For Si4GeSnC4 (Imm2), the biaxial strain in the (001) plane is varied until the in-plane stress is within 1.0 GPa of −7.2 GPa. The runs use PBEsol in VASP. Results can be obtained for -3, -1.5, +1.5 and +3 %, and for no setting in between or beyond.

The search begins at −1.5 %, which gives −4.4 GPa.

The value so far is too high. Since more stretching needs more tensile stress, the next setting is −3 %, which gives −9.4 GPa.

No setting meets the target. −3 % and −1.5 % are neighbouring settings whose results bracket −7.2 GPa, but neither lies within the tolerance. The closer one is −3 %, with −9.4 GPa. A straight line between the two results reaches −7.2 GPa at about −2.3 %.